### Screening crystals that contain selenium by their minimum direct gap

We are looking for a crystal among 15 crystals that contain selenium whose minimum direct gap is 1.24 eV to within 0.05 eV. The minimum direct gap is calculated for one candidate after another, using WC in Quantum ESPRESSO. Before these calculations, the structures had been relaxed with another method, PBEsol. The table below gives the known mean atomic mass of each candidate.

| candidate | mean atomic mass (u) |
|---|---|
| MgCd2SeS2 (I-4m2) | 65 |
| CdPb4SeS4 (Cm) | 115 |
| HgAl2Se4 (I-4) | 81 |
| Pb4SeS3 (R-3m) | 125 |
| Hg3Pb3TeSe2S3 (P31m) | 134 |
| ZrHfSe4 (P-4m2) | 98 |
| Mg3Hg2SeS4 (R3m) | 68 |
| NaLiAs2Se4 (Cm) | 62 |
| Zn2SeS (R3m) | 60 |
| Zn5TeSe2S2 (I-4m2) | 68 |
| ZnCd2SeS2 (P3m1) | 72 |
| Tl3AsSe3 (R3m) | 132 |
| BaMo2Se2O11 (Cmc2_1) | 41 |
| Zn5Se2S3 (Cm) | 58 |
| Cd4TeSe2S (P-42m) | 96 |

To choose among the candidates, we relied on a trend seen in earlier results for crystals that contain selenium: a higher mean atomic mass mostly goes with a smaller minimum direct gap. We begin the search with CdPb4SeS4 and obtain a minimum direct gap of 0.73 eV. The result is below the target. Following the rule of thumb, we turn to a lower mean atomic mass and try Cd4TeSe2S (96 u), which gives 0.38 eV. Against the rule of thumb, Cd4TeSe2S takes us further from the target. The mean atomic mass is clearly not the whole story, but the search goes on. Since we are below the target, we look for a lower mean atomic mass. For Zn5Se2S3 it is 58 u, and the result is 1.41 eV. From a linear estimate based on the last two results, a mean atomic mass of about 64 u should reach the target. The best match left is MgCd2SeS2, at 65 u, which gives 1.26 eV. This crystal fulfils the target of 1.24 eV. It is the one we were looking for, found after four runs.